For HgPb3Te3Se (Amm2), we seek the share of Pb replaced by Sn at which the volume per atom comes to 29.6 Å³ within 0.1 Å³, using LDA calculations in SIESTA 5.4.2. Calculations are available only at 0, 33.3, 66.7 and 100 %, so the answer must be chosen from these settings.

In the first run, at 100 %, the value obtained is 28.6 Å³. The opening run, at the outermost setting, returned a value that is too low. The remaining candidates all lie on one side of it, so 66.7 % follows, with a result of 28.9 Å³. As the previous step helped but did not suffice, the setting is moved on to 33.3 %. The result is 29.5 Å³. With this result inside the tolerance, the search stops.